Finding the share of O replaced by S that gives Zn3CdO4 (Amm2) a chosen volume per atom

At what share of O replaced by S does the volume per atom of Zn3CdO4 (Amm2) come to 20.3 Å³, within 0.4 Å³? To answer this, we carried out SevenNet-l3i5 calculations with SevenNet. Only the settings 0, 25, 50, 75 and 100 % are accessible in these calculations.

The first run, at 25 %, gives 15.5 Å³. This falls short of the target. A second run, at 50 %, is needed to see which way the value moves, and it gives 17.9 Å³. The linear estimate based on the last two runs is about 75 %. At 75 %, the nearest setting available, the result is 20.3 Å³. This value is close enough to the target of 20.3 Å³, and no further runs are needed.